# Finding the pressure that gives ZrWMo2Te6Se2 (Pm) the wanted lattice parameter a

At which pressure does the lattice parameter a of ZrWMo2Te6Se2 (Pm) come to 6.0357 Å, within 0.0070 Å? Calculations with LDA in SIESTA answer this. Only the settings 0, 2, 4 and 8 GPa can be used for the calculations.

The search begins at 0 GPa. The result is 6.1076 Å. The value so far is too high. Since pressure usually shortens the lattice parameters, the next run moves to 2 GPa, which gives 6.0625 Å. A straight line through the last two runs reaches the target at about 3.2 GPa. The nearest available setting is 4 GPa, which gives 6.0390 Å. This meets the tolerance, and no further runs are needed.

For reference, all runs are collected in the following table in the order they were made.

| pressure (GPa) | a (Å) |
|---|---|
| 0 | 6.1076 |
| 2 | 6.0625 |
| 4 | 6.0390 |